The task is to find, among 12 point defects in crystals that contain gallium, a crystal whose change in volume per atom is -1.51 % to within 0.10 %. Candidates are computed one by one with rVV10 in the unnamed plane-wave code.

Earlier calculations give the following values of distance to the site's neighbours for the candidates.

\begin{tabular}{lrrr}
\hline
candidate & crystal structure & defect & mean distance to neighbours (Å) \\
\hline
GaIn3Se3S & P3m1 & Pb-doped, cell of 32 atoms & 2.893 \\
GaTlSeS & P-6m2 & Pb-doped, cell of 32 atoms & 3.017 \\
Ga4Te3S & Cm & Fe-doped, cell of 32 atoms & 2.551 \\
GaGe2SbTe5 & P3m1 & In-doped, cell of 36 atoms & 3.099 \\
GaSe & P-6m2 & Cu-doped, cell of 32 atoms & 2.389 \\
GaGe2SbTe4Se & P3m1 & Bi-doped, cell of 36 atoms & 3.168 \\
Ga3Se2S & P3m1 & As-doped, cell of 36 atoms & 2.433 \\
AlGa5In2Se8 & P3m1 & Hg-doped, cell of 64 atoms & 2.679 \\
Ga2GeSb2Te7 & P3m1 & Ti-doped, cell of 48 atoms & 2.840 \\
Al3Ga5Se4S4 & P3m1 & Sb-doped, cell of 48 atoms & 2.619 \\
GaInSeS & P-6m2 & Cl-doped, cell of 32 atoms & 2.615 \\
Ga2SnI6 & R3 & Bi-doped, cell of 36 atoms & 3.215 \\
\hline
\end{tabular}

The choice is guided by what earlier results show for point defects in crystals that contain gallium, namely that a larger distance to the site's neighbours mostly comes with a larger change in volume per atom.

We calculate Sb-doped Al3Ga5Se4S4 first and obtain 1.68 %.

Too high. The next candidate, Cu-doped GaSe, has a smaller distance to the site's neighbours (2.389 Å) and gives -1.48 %.

This is the crystal we were looking for, and the search ends here.